**Selecting among crystals that contain sulfur by Young's modulus**

We look for a crystal with a Young's modulus of 78.23 GPa, within 3.00 GPa, among 15 crystals that contain sulfur. Candidates are calculated one at a time with PET-OMat-S, using UPET 0.3.1. Earlier calculations give the volume per atom of each candidate, as listed below.

| candidate | structure | volume per atom (Å³) |
|---|---|---|
| W2TeS6O3 | Cmmm | 23.4 |
| IrTeS | Cm | 21.0 |
| Ga4Ag2As2Se3S | C2 | 24.6 |
| SnPb5Se3S3 | C2/m | 28.2 |
| Cs2S | antifluorite | 46.5 |
| NbCu3Se3S | R3m | 22.5 |
| CsLaS2 | R-3m | 33.1 |
| Zn4CdS5 | R3m | 21.3 |
| MgHg4S5 | I-4m2 | 26.1 |
| Zn4Te2SeS | P1 | 25.6 |
| Al3CuAs2S2 | P-4m2 | 21.0 |
| Zn2Cd9HgS12 | Cm | 25.2 |
| Zn3CdTe3S | Pm | 28.6 |
| Mg4Hg2SeS5 | P3m1 | 24.9 |
| Li2TiNiS4 | P2/m | 15.9 |

Earlier results for crystals that contain sulfur show that those with a larger volume per atom mostly have a lower Young's modulus. This guides the choice of candidates.

We start with NbCu3Se3S, which gives 56.62 GPa.

The result is below the target. We therefore move to a crystal with a smaller volume per atom, namely IrTeS (21.0 Å³), which gives 110.45 GPa.

The result is above the target. We therefore move to a crystal with a larger volume per atom, namely Zn4CdS5 (21.3 Å³), which gives 75.96 GPa.

With this result, the search for a crystal near 78.23 GPa is complete.